Among 12 crystals of space group P4/mmm, one with a maximum zone-centre phonon frequency without LO shift of 275.81 cm⁻¹, within 9.00 cm⁻¹, is wanted. The calculations are done with HSE06 in the unnamed code, candidate by candidate. We start from the bulk modulus of each candidate, which earlier calculations have already provided:

```json
[
  {"candidate": "NbRhIr2", "bulk modulus (GPa)": 333.83},
  {"candidate": "Y3Zn2Au", "bulk modulus (GPa)": 69.31},
  {"candidate": "ScZnAu6", "bulk modulus (GPa)": 130.32},
  {"candidate": "La2CdCu", "bulk modulus (GPa)": 46.42},
  {"candidate": "TaAlCu2", "bulk modulus (GPa)": 154.13},
  {"candidate": "Y3Zn2Cu", "bulk modulus (GPa)": 63.12},
  {"candidate": "NiAu2Sn", "bulk modulus (GPa)": 137.17},
  {"candidate": "Y3Zn2Ag", "bulk modulus (GPa)": 63.27},
  {"candidate": "Al4GaIr5", "bulk modulus (GPa)": 256.05},
  {"candidate": "TiAl5Ir", "bulk modulus (GPa)": 128.54},
  {"candidate": "In2Ni", "bulk modulus (GPa)": 89.23},
  {"candidate": "Ta3In", "bulk modulus (GPa)": 171.17}
]
```

The choice of candidate is guided by earlier results for crystals of space group P4/mmm, in which a higher bulk modulus mostly came with a higher maximum zone-centre phonon frequency without LO shift.

A first calculation for In2Ni gives 207.85 cm⁻¹. The value lies below the target. We therefore choose a crystal with a higher bulk modulus, namely TaAlCu2 (154.13 GPa), which gives 281.89 cm⁻¹. The search ends here, as this crystal matches what we were looking for.